## Which of the crystals that contain indium reaches a wanted band gap

Here I try to find, out of 8 crystals that contain indium, one whose band gap is 1.18 eV within 0.05 eV. Each candidate is calculated separately with PBE in VASP 6.6.1. For each candidate, the volume per atom is available from earlier calculations:

| candidate | volume per atom (Å³) |
|---|---|
| AlGaIn2AsP3 (Pmm2) | 24.187 |
| GaInBiP (Pmm2) | 29.639 |
| In4BiSb3 (P-4m2) | 37.463 |
| Al3InSb2As2 (Cmm2) | 28.157 |
| AlGa3In4PN7 (Pm) | 14.638 |
| In7Au4Sn (P-43m) | 24.994 |
| Hf2Ga2InN5 (R-3m) | 12.489 |
| Sc3GaIn2N6 (C2) | 11.792 |

For crystals that contain indium, a larger volume per atom has mostly gone with a smaller band gap in earlier results, and this guided my choice. My first calculation is for Sc3GaIn2N6 and gives 1.82 eV. That is too high, so I take a crystal with a larger volume per atom next: In7Au4Sn, with 24.994 Å³. It gives 0.00 eV. A linear estimate from the last two results points to a volume per atom near 16.434 Å³. The closest remaining candidate is AlGa3In4PN7, at 14.638 Å³, which gives 0.00 eV. To bring the value up, I pick Hf2Ga2InN5, with a smaller volume per atom (12.489 Å³), and get 0.57 eV. The search ends here with no match. Judging by what I have computed and by the rule I followed, the volume per atom should lie between 11.792 Å³ and 12.489 Å³. Among the candidates I have not yet tried, none lies there. Of all the crystals I did compute, Hf2Ga2InN5 came closest, with 0.57 eV.